# Matching a desired Debye temperature across crystals that contain strontium

The aim was to identify, among 9 crystals that contain strontium, a crystal whose Debye temperature is 524.6 K to within 10.0 K, with each candidate calculated in turn by PBE in the unnamed code. The following table collects the volumes per atom of the candidates, which are known from earlier calculations.

\begin{tabular}{lrr}
\hline
candidate & structure & volume per atom (Å³) \\
\hline
SrWO4 & I4\_1/amd & 17.43 \\
BaSrTi2O6 & Fm-3m & 12.60 \\
SrCaZr2O6 & Cmmm & 13.84 \\
SrTi2PbO6 & Pmm2 & 13.90 \\
Ba2SrTi3O9 & P-3m1 & 12.73 \\
Ba3SrO4 & Pm-3m & 20.71 \\
Sr4Hf3O10 & I4/mmm & 14.82 \\
Sr3GaN3 & P6\_3/m & 19.51 \\
SrZrO3 & cubic perovskite & 14.52 \\
\hline
\end{tabular}

Earlier results for crystals that contain strontium show that those with a larger volume per atom mostly have a lower Debye temperature. This guides the choice among the candidates.

The search starts with SrZrO3, which yields a Debye temperature of 562.9 K.

As the result is too high, SrWO4 was taken next because of its larger volume per atom, 17.43 Å³, and it gives 262.3 K.

On a linear estimate, the target should be met at a volume per atom near 14.89 Å³. Sr4Hf3O10, with a volume per atom of 14.82 Å³, is the nearest of the remaining crystals and gives 465.8 K.

The search therefore concludes without finding a suitable crystal. According to the guiding rule and the values obtained so far, the volume per atom of the wanted crystal should lie between 14.52 Å³ and 14.82 Å³, but every untried candidate lies outside this window. The nearest value, 562.9 K, was found for SrZrO3.